**Finding the thickness of a film with (11-20) faces that gives HfMoN2 (P-6m2) a chosen mean nearest-neighbour distance**

This section determines the thickness of a film with (11-20) faces that brings the mean nearest-neighbour distance of HfMoN2 (P-6m2) to 2.046 Å within 0.003 Å. The calculations use PBE in VASP. Our calculations admit no settings other than 4.5, 6, 7.5 and 9 Å.

The search opens with a run at 9 Å. It yields 2.113 Å. With the first run at the outermost setting and its value too high, all remaining settings lie on a single side. The calculation therefore continues with 7.5 Å, which yields 2.107 Å. The previous step moves toward the target but stops short of it. A run further on, at 6 Å, returns 2.072 Å. The last step goes the right way but not far enough, so we move on to 4.5 Å. It gives 2.047 Å. Here the result reaches the target of 2.046 Å within the tolerance, and the search ends.